### Finding the share of Al replaced by In at which Al (fcc) reaches a target volume per atom

The question is at which share of Al replaced by In the volume per atom of Al (fcc) reaches 19.2 Å³, within 0.6 Å³. We answer it with PBE calculations in the unnamed code. Only 0, 25, 50, 75 and 100 % are possible settings for a run here.

The first calculation is at 75 %, and it gives 25.0 Å³.

Too high, and with a single point the direction is unclear. A second run at 100 % gives 27.6 Å³.

A straight line through the last two runs reaches the target at about 19 %. The nearest available setting is 25 %, and it gives 19.3 Å³.

This is close enough to 19.2 Å³, within the tolerance. The search ends after three runs.